The biaxial strain in the (010) plane is sought at which WMo3N4 (Cm) has a volume per atom of 9.87 Å³, with a tolerance of 0.01 Å³. Calculations with r2SCAN in the unnamed plane-wave code decide the question. The set of permitted settings is restricted to -2.4, -1.6, -0.8 and 0 %.

The search begins at 0 %, where the value obtained is 10.09 Å³. It is known that stretching a crystal usually gives it more volume. With the present value too high, the next run uses -1.6 % and gives 9.95 Å³. A straight line through the two most recent runs puts the target at roughly -2.51 %. The next run uses -2.4 %, the closest possible setting, and yields 9.87 Å³. The result lies within the tolerance, so the search ends here.